## Which biaxial strain in the (0001) plane brings BiSbTe2 (P3m1) to the desired volume per atom

The question was at which biaxial strain in the (0001) plane the volume per atom of BiSbTe2 (P3m1) comes to 31.379 Å³, within 0.050 Å³. I answered it by calculations with PBE+D3(BJ) in the unnamed plane-wave code. As it stands, we can compute results at -3.6, -2.4, -1.2 and 0 % and at no other settings.

The starting point was 0 %, where the result was 32.402 Å³. With the result too high, I relied on the fact that stretching a crystal usually gives it more volume. That points towards −2.4 %, which gave 31.721 Å³. The last two runs, joined by a straight line, suggest about −3.6 %. At −3.6 %, the nearest setting available, the result was 31.382 Å³. As this is within the tolerance, no further runs were needed. The search took three runs in total.